### Which of the crystals of space group Imm2 reaches the wanted minimum direct gap?

Among 14 crystals of space group Imm2, we look for a minimum direct gap of 0.93 eV, within 0.10 eV. One candidate at a time, r2SCAN calculations in VASP 6.6.1 give the minimum direct gap.

Earlier calculations give the mean nearest-neighbour distance for every candidate, as the following table shows.

| candidate | mean nearest-neighbour distance (Å) |
|---|---|
| Mg3Te2Se | 2.653 |
| MgAl2Ga2CdO8 | 1.951 |
| SiSn2 | 2.638 |
| AlB2As3 | 2.142 |
| Al3Ga2AsP4 | 2.377 |
| YScInN3 | 2.303 |
| CsRbSnI5F | 2.934 |
| Cd2PbTe2Se | 2.812 |
| Al2Ga3Sb5 | 2.661 |
| LaSc3O6 | 2.095 |
| Hf2SiSnO8 | 1.911 |
| Ge2N2O | 1.803 |
| Sc4Cu4Se7S | 2.432 |
| Al5SbAs2P2 | 2.447 |

The choice of candidates follows earlier results for crystals of space group Imm2, in which those with a larger mean nearest-neighbour distance mostly show a smaller minimum direct gap.

We start with Al3Ga2AsP4, which gives 1.88 eV.

The result is too high. Next comes Al2Ga3Sb5, whose mean nearest-neighbour distance is larger at 2.661 Å, and it yields 0.93 eV.

This is the crystal we look for, and no further candidates are needed.